Locating the biaxial strain in the (001) plane at which GaAgHg2Te4 (I-42m) attains a prescribed mean nearest-neighbour distance

We ask what biaxial strain in the (001) plane brings the mean nearest-neighbour distance of GaAgHg2Te4 (I-42m) to 2.702 Å, allowing a deviation of 0.001 Å. The answer is sought through calculations with HSE06 in VASP 6.6.1. Only the settings -2.25, -1.5, -0.75 and 0 % are open to calculation, which means that the value in question has to be located within this fixed set.

The search opens with a run at 0 %, which gives 2.714 Å. It is known that stretching a crystal usually moves its atoms apart. With the current value too high, this fixes the side on which the search must continue, and the run with -1.5 % returned 2.706 Å. The last two runs, joined by a straight line, suggest that the target is reached at about -2.25 %. We therefore take -2.25 %, the nearest setting, and obtain 2.702 Å. That is close enough to 2.702 Å, so no further run is needed.